The aim is to determine the pressure for which W2Se3S (P-3m1) attains a lattice parameter a of 3.2409 Å, within a tolerance of 0.0010 Å. The calculations are carried out in tblite 0.8.0 with GFN1-xTB. Calculations are available only at the following settings: 0, 0.5, 1 and 1.5 GPa.

Starting at 1 GPa, the value obtained is 3.2468 Å. So far the result is too high. It is known that pressure usually shortens the lattice parameters. The search therefore moves to 1.5 GPa, which yields 3.2405 Å. The deviation from the target is within the tolerance, and the search stops here.